### Finding the biaxial strain in the (0001) plane that gives SiC (wurtzite) a wanted in-plane stress

We want the in-plane stress of SiC (wurtzite) to come to −10.5 GPa, within 1.0 GPa, by changing the biaxial strain in the (0001) plane. Calculations with rSCAN in GPAW show when it does. Keep in mind that runs can be done at -1.5, -0.75, +0.75 and +1.5 % and nowhere in between.

The first run, at +1.5 %, gives 8.9 GPa. So far the result is too high. We know that more stretching needs more tensile stress, so we move to −0.75 % and get −4.9 GPa. A linear estimate from the last two runs points to about −1.66 %, so we run at −1.5 %, the closest setting, and get −10.1 GPa. This meets the target within the tolerance, and the search ends.